Screening crystals that contain arsenic by minimum optical phonon frequency

The task is to pick from 12 crystals that contain arsenic the one whose minimum optical phonon frequency is 25.5 cm⁻¹, to within 2.0 cm⁻¹. Each candidate in turn is calculated with PET-OMat-S, using UPET.

Earlier calculations give the bulk modulus of each candidate:

| candidate | structure | bulk modulus (GPa) |
|---|---|---|
| In7As2P3N2 | Imm2 | 65 |
| ZnAlAsS | R3m | 64 |
| Ca2Hg2SbAs | P4mm | 29 |
| RuSbAs | Pmn2_1 | 127 |
| MgPbAsP | I2_12_12_1 | 42 |
| B3SbAsP | P3m1 | 122 |
| Al3Ga3As2P4 | Pmm2 | 73 |
| Mg5Co9As7 | P-6 | 125 |
| Na2NiAs2 | Cmcm | 31 |
| Ga5AsP3N | Imm2 | 82 |
| Ga5AsN4 | R3m | 124 |
| Al2InBAs4 | P3m1 | 67 |

A guide for crystals that contain arsenic: when the bulk modulus is higher, the minimum optical phonon frequency is mostly higher. Earlier results show this. The first calculation, for Na2NiAs2, gives a minimum optical phonon frequency of 57.9 cm⁻¹. This lies above the target. We move to a lower bulk modulus and pick Ca2Hg2SbAs (29 GPa). It gives 24.7 cm⁻¹. The target was 25.5 cm⁻¹, and this crystal meets it. We stop after two runs.